This section determines the shear strain between [0001] and [1-100] at which the mean nearest-neighbour distance of NbN (NiAs type) reaches 2.1635 Å, within 0.0020 Å. The answer is obtained from PET-OMAD-S calculations in UPET. The available runs are restricted to the settings 0, +1.12, +2.25 and +3.38 %.

A first calculation at +2.25 % gives 2.1742 Å.

The value is too high, but one run alone does not indicate the direction of change, so a second run follows at +1.12 %, giving 2.1845 Å.

A linear estimate from the last two runs places the target near +3.4 %. The closest setting available, +3.38 %, yields 2.1641 Å.

With this result the target of 2.1635 Å is met within the tolerance, and the search ends.